## Selecting from films that contain strontium by surface energy

One candidate at a time, the surface energy is calculated with CHGNet 0.3.0 in the chgnet package until one of 12 films that contain strontium gives 0.762 J/m² within 0.020 J/m².

Known mean nearest-neighbour distance per candidate, taken from previous calculations:

```json
[
  {"candidate": "SrCu2O3(100)", "crystal structure": "Cmmm", "film": "6.0 Å", "mean nearest-neighbour distance (Å)": 2.012},
  {"candidate": "SrSnO3(001)", "crystal structure": "Pnma", "film": "5.8 Å", "mean nearest-neighbour distance (Å)": 2.099},
  {"candidate": "SrCu2Sb2(100)", "crystal structure": "P4/nmm", "film": "9.0 Å", "mean nearest-neighbour distance (Å)": 2.710},
  {"candidate": "Sr2MgWO6(100)", "crystal structure": "I4/m", "film": "8.2 Å", "mean nearest-neighbour distance (Å)": 2.007},
  {"candidate": "Sr2CdPt2(100)", "crystal structure": "Immm", "film": "6.8 Å", "mean nearest-neighbour distance (Å)": 2.845},
  {"candidate": "Sr2PdO3(010)", "crystal structure": "Immm", "film": "7.9 Å", "mean nearest-neighbour distance (Å)": 2.194},
  {"candidate": "SrCo2As2(101)", "crystal structure": "I4/mmm", "film": "11.3 Å", "mean nearest-neighbour distance (Å)": 2.470},
  {"candidate": "Sr2TiSnO6(100)", "crystal structure": "I4/m", "film": "11.3 Å", "mean nearest-neighbour distance (Å)": 2.066},
  {"candidate": "Sr2ZnWO6(010)", "crystal structure": "P2_1/c", "film": "5.6 Å", "mean nearest-neighbour distance (Å)": 1.956},
  {"candidate": "SrTiO3(100)", "crystal structure": "I4/mcm", "film": "11.1 Å", "mean nearest-neighbour distance (Å)": 2.006},
  {"candidate": "SrPbTe2(11-20)", "crystal structure": "R-3m", "film": "4.7 Å", "mean nearest-neighbour distance (Å)": 3.078},
  {"candidate": "SrZn2As2(11-20)", "crystal structure": "P-3m1", "film": "6.4 Å", "mean nearest-neighbour distance (Å)": 2.619}
]
```

For films that contain strontium, mean nearest-neighbour distance and surface energy have mostly moved in opposite directions in earlier results: a larger mean nearest-neighbour distance, a lower surface energy. Candidates are picked accordingly.

1. Run 1: SrZn2As2(11-20). Result 0.309 J/m².
2. A smaller mean nearest-neighbour distance should raise the result. Candidate Sr2ZnWO6(010) (1.956 Å) gives 0.748 J/m².

This crystal meets the target within tolerance, found after two runs. End of search.